### Which share of P replaced by As gives InP (zinc blende) the volume per atom we want?

I want the volume per atom of InP (zinc blende) to come to 26.8 Å³, within 0.1 Å³, and I search for the share of P replaced by As that achieves this with PBEsol calculations in VASP. For this exercise, runs are possible at 0, 25, 50, 75 and 100 % only.

I begin with 25 %, which yields 26.1 Å³. Since the result is too low and one run shows no direction, I add a run at 50 %. It gives 26.8 Å³. The result lies within the tolerance, so I am done after two runs.